ZrGePb2N4 (Cm): biaxial strain in the (100) plane required for a target band gap

We seek the biaxial strain in the (100) plane at which the band gap of ZrGePb2N4 (Cm) reaches 2.387 eV within 0.020 eV, using calculations with HSE06@PBE in GPAW. The structures had been relaxed with PBEsol before these calculations. Computations were restricted to -3, -2, -1 and 0 %.

We start at 0 %, which gives 2.512 eV.

The value from the first run, made at an extreme setting, exceeds the target. The search therefore moves to the settings on one side, starting with -2 %, which gives 2.348 eV.

Between -2 % and 0 % the result must pass the target, so we run at -1 % in between, obtaining 2.432 eV.

The target of 2.387 eV falls between the results for -2 % and -1 %, two adjacent settings, and no available setting reaches it within tolerance. The closest run is -2 %, giving 2.348 eV. Straight-line interpolation puts the target at roughly -1.5 %.